This part asks at which share of La replaced by Y the lattice parameter a of LaS (rock salt) comes to 5.64 Å, with a tolerance of 0.02 Å. To answer this, calculations were run with PET-OMAD-S in UPET 0.3.1. Calculations can only be carried out at the following settings: 0, 25, 50, 75 and 100 %.

The first run, at 0 %, gives 5.82 Å. Since the first result was too high and it came from the setting at the very end of the range, the search had to move in the only direction left. This led to 50 %, which gave 5.65 Å. This meets the target of 5.64 Å within the tolerance, and the search ends.